**Strain along [001] under uniaxial stress as a handle on the uniaxial stress of YPt (Pnma)**

The question here is which strain along [001] under uniaxial stress brings the uniaxial stress of YPt (Pnma) to −2.568 GPa, with a tolerance of 0.200 GPa. The runs were done with PBEsol in VASP. We can run the calculations at -2.4, -1.2, +1.2 and +2.4 %, and at no other settings.

We start at +2.4 % and obtain 2.247 GPa. Our value is too high. It is known that more stretching needs more tensile stress. Following that, we try −1.2 % and obtain −1.240 GPa. From the last two runs, a linear estimate places the target at about −2.6 %. At −2.4 %, the nearest available setting, we obtain −2.517 GPa. This result is close enough to −2.568 GPa, so we stop here.